Search for BaSn5 (P6/mmm): at what share of Sn replaced by Ga is the density equal to 6.501 g/cm³, within 0.030 g/cm³? Each run is an r2SCAN calculation in GPAW. Runs are available only at 0, 20, 60, 80 and 100 %.

The first run is at 0 %. It gives 6.650 g/cm³. The first run sat at an extreme setting and came out too high. That leaves settings on one side only. 60 % is next. It gives 6.171 g/cm³. A straight line through the two latest runs meets the target at about 19 %. At 20 %, the nearest setting, the run gives 6.487 g/cm³. This is within the tolerance. The search ends.